Runs with PBEsol in VASP 6.6.1 determine the strain along [111] under uniaxial stress at which MgSe (rock salt) has a maximum zone-centre phonon frequency without LO shift of 194 cm⁻¹, within 1 cm⁻¹. Only the settings -3, -2, -1 and 0 % are available for this search.

A first run at 0 % returns 190 cm⁻¹. The first result, from a setting at the end of the range, lies below the target. The remaining settings all lie on one side, and the search picks −2 % from them. This run returns 197 cm⁻¹. The last two runs, joined by a straight line, point to about −1.1 %. The search takes −1 %, the nearest available, and obtains 194 cm⁻¹. With this result inside the tolerance, the search concludes after three runs.